Task: find the biaxial strain in the (001) plane that brings the in-plane stress of Cs2CdPbBr6 (Fm-3m) to -1.287 GPa (tolerance 0.100 GPa). Method: PBE+D3(BJ), program: CP2K 2026.2. The calculations are restricted to the settings -2, -1, +1 and +2 %.

Starting at +2 % gives 0.947 GPa.

The last result is too high, and more stretching needs more tensile stress. Accordingly, +1 % is tried next. It yields 0.505 GPa.

A straight line through the last two runs reaches the target at about -3.1 %. The nearest available setting is -2 %, which gives -1.234 GPa.

The tolerance is met, so no further run is needed.